**NaPN2 (I-42d): c-axis lattice thermal conductivity at 300 K against biaxial strain in the (001) plane**

At which biaxial strain in the (001) plane does NaPN2 (I-42d) have a c-axis lattice thermal conductivity at 300 K of 10.5 W/(m K), within 0.1 W/(m K)? To be answered by PET-OMAD-S calculations in UPET 0.3.1. Runs are available only at 0, +1.5, +3 and +4.5 %.

Start at 0 %. Result: 12.3 W/(m K). Result of the first run is above the target. That run already sat at the limit of the range, so the search can only move one way. +1.5 % gives 11.3 W/(m K). Estimate by straight line: +2.7 %. Next run at +3 %: 11.0 W/(m K). A line through the last two results gives about +5.5 %. Nearest setting is +4.5 %, result 10.4 W/(m K). The result is close enough to 10.5 W/(m K). Search ends.